Screening crystals of space group Pmmn for a desired density

The aim is to find, among 10 crystals of space group Pmmn, one with a density of 2.640 g/cm³ within 0.200 g/cm³. Candidates are calculated one at a time with LDA in VASP 6.6.1. For all candidates the mean atomic mass is known in advance, as listed here.

```
candidate  mean atomic mass (u)
Hf2CN                      95.7
ZrHfS4                     66.3
KNO3                       20.2
Nb2Se5                     83.0
Nb2O5                      38.0
ZrNbO4                     41.4
ScAlN2                     25.0
Nb2S5                      49.4
Ti3AlCu2                   49.6
Cu3Sn                      77.3
```

Earlier results for crystals of space group Pmmn show that those with a higher mean atomic mass mostly have a higher density. This guides the choice of candidates.

Starting with Hf2CN, the result is 13.730 g/cm³.

This is too high, so a crystal with a lower mean atomic mass is taken next: KNO3, whose mean atomic mass is 20.2 u. It gives 2.750 g/cm³.

The crystal therefore meets the requirement, and the search stops after two runs.